Adjusting share of Bi replaced by Sb to obtain a given gap between filled and empty levels for AlBiO3 (R3c)

The question taken up next concerns AlBiO3 (R3c): which share of Bi replaced by Sb gives it a gap between filled and empty levels of 3.22 eV, to within 0.01 eV? It is settled by calculations with r2SCAN in the unnamed plane-wave code. Calculations are available at 0, 7.14, 12.5 and 25 % and at no other settings.

The search opens with a run at 12.5 %, which gives 3.24 eV. Too high as it stands, the result leaves open which direction to take, so a second calculation follows at 7.14 %. It yields 3.34 eV. Having gone in the wrong direction, the search continues on the opposite side at 25 %, where the result is 3.22 eV. This lies within the tolerance of the target, and the search ends after three runs.